The goal is a work function of 2.91 eV for YB2 (P6/mmm), with a tolerance of 0.01 eV. We vary the thickness of a film with (11-20) faces and calculate each case with PBE in CP2K. Before these calculations, each structure had been relaxed with PBEsol. Only a fixed set of settings can be run: 6.5, 8.2, 9.8 and 11.5 Å.

At 8.2 Å, the starting point, the value comes out as 2.97 eV. Too high. Since one run gives no direction, the next run is at 9.8 Å, and it yields 2.95 eV.

We moved in the right direction, but not far enough. So we continue to 11.5 Å, which gives 2.91 eV. The result lies within the tolerance, so no further runs are needed.

The following table sums up the runs. They are listed in the same order as they were performed.

\begin{tabular}{lr}
\hline
thickness (Å) & work function (eV) \\
\hline
8.2 & 2.97 \\
9.8 & 2.95 \\
11.5 & 2.91 \\
\hline
\end{tabular}